GaIn3N4 (Pm): determination of the share of N replaced by As that yields a specified mean nearest-neighbour distance

At which share of N replaced by As does GaIn3N4 (Pm) attain a mean nearest-neighbour distance of 2.0521 Å, within 0.0200 Å? The question was addressed by a series of PET-MAD-S 1.6 calculations in UPET. Runs can be carried out at 0, 25, 50, 87.5 and 100 % and at no other settings.

Starting at 25 % gave 2.1465 Å. A value above the target was obtained, and one run alone gives no direction, so 87.5 % was tried next, with the result 2.4550 Å. A linear estimate from the last two results places the target near 6 %. The closest available setting is 0 %, which gave 2.0626 Å. The required value of 2.0521 Å is reproduced within the tolerance. No further settings were tried.